Biaxial strain in the (0001) plane required for a target volume per atom in NbSi6C7 (R3m)

At which biaxial strain in the (0001) plane does the volume per atom of NbSi6C7 (R3m) come to 10.89 Å³, to within 0.02 Å³? Calculations with CHGNet 0.3.0 in the chgnet package are used to find out. Only the settings -1, 0, +1 and +2 % can be run.

The search starts at 0 %, with a result of 10.98 Å³.

Given that the present value is too high and that stretching a crystal usually gives it more volume, the appropriate next setting is -1 %. It gives 10.89 Å³. This is within the tolerance, and the search ends.